### The density of MgO (rock salt) as a function of biaxial strain in the (110) plane

At which biaxial strain in the (110) plane does the density of MgO (rock salt) come to 3.36 g/cm³, within 0.01 g/cm³? We answer this with PET-OMat-S calculations in UPET. Calculations are available only at -1, 0, +1 and +2 %.

The first run, at 0 %, gives 3.47 g/cm³. The value so far is too high. Since stretching a crystal usually lowers its density, the next run used +1 %, which gave 3.42 g/cm³. The linear estimate from the last two runs places the target near +2.2 %. We run at +2 %, the closest available setting, and obtain 3.36 g/cm³. The result meets the target of 3.36 g/cm³ within the tolerance, ending the search after three runs.

The following table summarizes all runs in the order in which they were carried out.

```
strain (%),density (g/cm³)
0,3.47
1,3.42
2,3.36
```